## Tuning the band gap of PtSeS (P-3m1) by number of layers

At which number of layers does the band gap of PtSeS (P-3m1) come to 1.765 eV, within 0.060 eV? We answer this with calculations using r2SCAN+rVV10 in VASP 6.6.1. A relaxation with r2SCAN+D3(BJ) precedes these calculations and fixes the structures. We restrict the calculations to the settings 1, 2, 3 and 4 layers, since the setup admits no others.

We begin with a run at 2 layers. It gives 1.163 eV. The result falls short of the target. We test 4 layers to learn which way the value moves and get 0.524 eV. Since the last step worsens the result, we cross to 1 layer and find 1.768 eV. This is close enough to the target of 1.765 eV, and the protocol ends after three runs.